Here's a search through 15 single layers for an electron affinity of 2.257 eV (tolerance 0.100 eV). Each electron affinity is an rSCAN calculation in VASP 6.6.1, done one candidate at a time. These are the mean nearest-neighbour distance values from earlier calculations, one per candidate:

```
candidate    mean nearest-neighbour distance (Å)
SnSe2                                     2.7169
WSe2                                      2.5344
PtS2                                      2.3878
WS2                                       2.4080
MnBiSbTe4                                 2.9773
WTe2                                      2.7280
BiSb3Te3Se3                               2.8945
Al3BN4                                    1.6139
AlN                                       1.7906
InSe                                      2.6507
SnI2                                      3.2063
ZrTe2                                     2.9324
CuBr                                      2.5013
AlP                                       2.2582
CuI                                       2.6491
```

The earlier results for single layers point to a trend: a larger mean nearest-neighbour distance mostly goes along with a larger electron affinity. That's what guides the choice here. First up: WSe2, with an electron affinity of 3.722 eV. That's too high, so next is a crystal with a smaller mean nearest-neighbour distance: AlN, at 1.7906 Å. It gives 2.216 eV. This one meets the target of 2.257 eV, so the search ends here after two runs.